# Screening crystals of three elements for a chosen formation energy

The task is to find which of 12 crystals of three elements has a formation energy of −0.8576 eV/atom, within 0.0500 eV/atom. The formation energy is calculated one candidate at a time with PBEsol in VASP.

Earlier calculations give the mean nearest-neighbour distance for every candidate, listed here:

```
candidate          mean nearest-neighbour distance (Å)
LaMg3Si2 (P6/mmm)                                 2.84
Na6Se5O (P3)                                      2.45
AlIn3Ni2 (Cmmm)                                   2.53
Lu2H2C (I-4m2)                                    2.12
TaNbMo6 (P4/mmm)                                  2.63
Al2SbP (R-3m)                                     2.61
Ru3OsP8 (C2/m)                                    2.27
Ga8AgAu (C222)                                    2.61
ZrSiO4 (P-42_1m)                                  1.84
CoNi2Pt3 (C2/m)                                   2.60
CuAuSn (I4/mmm)                                   2.67
MoSeO4 (Cmmm)                                     1.98
```

The choice is guided by earlier results for crystals of three elements: in those, a larger mean nearest-neighbour distance mostly came with a higher formation energy.

Starting with LaMg3Si2, the calculated formation energy is −0.2112 eV/atom. Too high, so the next choice is a crystal whose mean nearest-neighbour distance is smaller. That is Al2SbP, at 2.61 Å, and it comes out at −0.1656 eV/atom. The result for Al2SbP moved away from the target, against the rule of thumb, so the mean nearest-neighbour distance is not all that counts. The search goes on. Since the value exceeds the target, the next candidate has a smaller mean nearest-neighbour distance. This is Na6Se5O (2.45 Å), which yields −0.8404 eV/atom. This is close enough to the target of −0.8576 eV/atom, so the search ends here, after three runs.